To find a crystal with a minimum direct gap of 2.37 eV (within 0.07 eV) among 10 crystals that contain antimony, I ran PBE0 calculations in the unnamed code, one candidate after another. The structures had already been relaxed with PBEsol before any of these calculations. The mean atomic mass of each candidate, which was already available, is shown in the table that follows.

```
candidate          mean atomic mass (u)
Tl2BiSbTe4 (C2/m)                 156.2
In2SbAs (R3m)                     106.6
Al4SbAs2P (Cm)                     51.3
Al5GaSb6 (Pmm2)                    77.9
AgSbS2 (R3m)                       73.4
AlGaIn4Sb6 (P3m1)                 107.2
AlIn4Sb2P3 (R3m)                   82.3
Li4CuAuSb2 (R3m)                   66.5
Al3SbAs2 (P3m1)                    58.8
Li2NbSbO6 (R-3)                    32.5
```

For crystals that contain antimony, previous results suggest that where the mean atomic mass is higher, the minimum direct gap is mostly smaller. I let that guide the search.

The first candidate was In2SbAs, with a minimum direct gap of 0.27 eV.

That is too low, so the next candidate had a lower mean atomic mass: Al3SbAs2, at 58.8 u. It gave 2.15 eV.

A linear estimate from the last two points suggests a mean atomic mass of roughly 53.2 u. The closest remaining candidate is Al4SbAs2P at 51.3 u, which gave 2.37 eV.

So this is the crystal in question, and the search ended after three runs.